**Setting the minimum direct gap of GaAlAs2 (P3m1) by variation of biaxial strain in the (0001) plane**

Calculations with r2SCAN, performed in VASP 6.6.1, were used to establish at which biaxial strain in the (0001) plane the minimum direct gap of GaAlAs2 (P3m1) came to 0.7 eV within a tolerance of 0.1 eV. No settings other than 0, +1.2, +2.4 and +3.6 % could be used for the runs.

At +1.2 %, the initial calculation yielded 1.3 eV. This was higher than the target. A single result did not show in which direction to move, so the calculation was repeated at 0 %, which gave 1.4 eV. As the last step led away from the target, the next calculation was carried out at +3.6 %, yielding 0.8 eV. This met the target of 0.7 eV within the tolerance, and no further runs were made.